Objective: a Debye temperature of 269.7 K ± 7.0 K among 16 crystals that contain antimony. Method: PET-OMat-S in UPET 0.3.1, one candidate per run.

For each candidate, the mean nearest-neighbour distance from earlier calculations is as follows.

| candidate | structure | mean nearest-neighbour distance (Å) |
|---|---|---|
| In6Sb5As | Cm | 2.81 |
| GaIn2Sb2P | Imm2 | 2.60 |
| Al3Sb2As | Cm | 2.57 |
| Cu12Sn3Sb | Pmm2 | 2.62 |
| MgSiSbAs | I2_12_12_1 | 2.52 |
| In4SbAsP2 | C2 | 2.64 |
| Al3SbAsP | P3m1 | 2.47 |
| YSb | NiAs type | 3.14 |
| Ga3SbAsP | Cm | 2.46 |
| Al2In3BSb3P3 | P31m | 2.35 |
| AlBSb2 | R3m | 2.41 |
| Al2SbAs | Pca2_1 | 2.54 |
| Al3GaSb2As2 | Fmm2 | 2.56 |
| BaHfBiSb | R3m | 3.11 |
| Si2BiSbO8 | I-4m2 | 1.76 |
| Ga5Sb2As2P | R3m | 2.50 |

Guiding rule, from earlier results for crystals that contain antimony: the mean nearest-neighbour distance and the Debye temperature mostly move in opposite directions, so a larger mean nearest-neighbour distance points to a lower Debye temperature.

Run 1: In4SbAsP2, 237.7 K. Too low. Moving to a smaller mean nearest-neighbour distance, Ga5Sb2As2P (2.50 Å) is calculated and yields 288.9 K. By a linear estimate the target corresponds to a mean nearest-neighbour distance of about 2.55 Å. The nearest remaining candidate, Al2SbAs (2.54 Å), gives 319.3 K. Contrary to the guiding rule, Al2SbAs is further from the target. Other factors besides mean nearest-neighbour distance are involved, and the search goes on. Since the result is above target, Cu12Sn3Sb is chosen for its larger mean nearest-neighbour distance of 2.62 Å. It gives 268.5 K. The search ends here with this crystal. Total: four runs.